Pressure as a handle on the lattice parameter c of SbI3 (R-3)

Here's the question: at which pressure does the lattice parameter c of SbI3 (R-3) reach 19.6645 Å, to within 0.0900 Å? We answer it with PET-MAD-S 1.6+D3(BJ) calculations in UPET 0.3.1. Here the choice is fixed in advance: a run is possible at 0, 2, 4 and 8 GPa and at no other setting.

The first run, at 8 GPa, gives 18.8323 Å. So far the result is too low. We know that pressure usually shortens the lattice parameters. That points us to 4 GPa, which comes out at 19.3103 Å. That went the right way but not far enough, so we go on to 2 GPa, which gives 19.7121 Å. Here the result is inside the tolerance, and the search is done after three runs. Between the runs, an interpolation puts exactly 19.6645 Å at about 2.24 GPa.